Which of 12 crystals of space group Cm has a band gap of 0.9 eV, within 0.1 eV? I calculated the band gap with LDA in GPAW, one candidate at a time. Before the calculations, the crystal structures had been relaxed with PBE. I already had the mean atomic mass for each candidate, as given below.

```
candidate,mean atomic mass (u)
Ga3InAsP3,61.5
Sc2AlGa3N6,34.2
AlGa7SbP7,53.4
AlGa2SbN2,52.7
Al4GaAsP4,37.6
Al4As3F3,39.0
Ga5InP6,54.1
Al2Ga2AsP2N,43.0
MgBeCd2Te4,96.1
AlIn3Sb4,107.3
Al5GaSbP5,40.1
LiSbSe2,71.7
```

I relied on a trend seen in earlier results for crystals of space group Cm: where the mean atomic mass is higher, the band gap mostly falls.

The first candidate is Al4GaAsP4, and its band gap comes out as 1.4 eV. Too high, so I looked for a higher mean atomic mass and took AlGa7SbP7 (53.4 u). The result is 0.2 eV. A straight line through the last two results puts the target at a mean atomic mass of about 44.2 u. Of the remaining candidates, Al2Ga2AsP2N comes nearest, at 43.0 u. It gives 0.9 eV. This is the crystal sought, with a value that matches 0.9 eV within the tolerance.